### Matching a wanted electronic permittivity within crystals of space group R3m

Candidates: 11 crystals of space group R3m. Target electronic permittivity: 4.697, within 0.300. Method: r2SCAN in the unnamed code, one candidate at a time.

Earlier calculations supply the band gap for each candidate. The table below gives them.

| candidate | band gap (eV) |
|---|---|
| ZrSiC2 | 1.276 |
| HfSiC2 | 1.578 |
| CuCSN | 2.381 |
| Tl3AsS3 | 1.342 |
| TaCu3Se3S | 1.817 |
| K2BrClO6 | 4.842 |
| AlSbO3 | 3.618 |
| Zn2SeS | 2.059 |
| TiSiC2 | 1.550 |
| YSc2AlN4 | 0.592 |
| ZnBe3SeS3 | 2.018 |

For crystals of space group R3m, band gap and electronic permittivity tend to move in opposite directions. Earlier results show a larger band gap mostly paired with a lower electronic permittivity. This steers the choice.

First up: Tl3AsS3, with a calculated electronic permittivity of 8.236.

That is too high. The next candidate has a larger band gap: CuCSN, at 2.381 eV. It gives 4.597.

This crystal fits the requirement. No further candidates are needed.